The study seeks the biaxial strain in the (001) plane at which La (fcc) has a c-axis Drude plasma energy of 6.05 eV, within 0.02 eV. We run PBE in SIESTA to find it. The structures come from a prior relaxation with PBEsol. Runs are available at -2, -1, +1 and +2 % and at no other setting.

Our first run uses −1 % and returns 6.23 eV. The result is too high. One point does not fix the direction, so we test −2 %, which yields 6.38 eV.

The linear estimate from the last two runs points to about +0.2 %, so we run at +1 %, the closest available setting. It yields 6.06 eV. At +1 %, we obtain 6.06 eV, within the tolerance of the target, after three runs.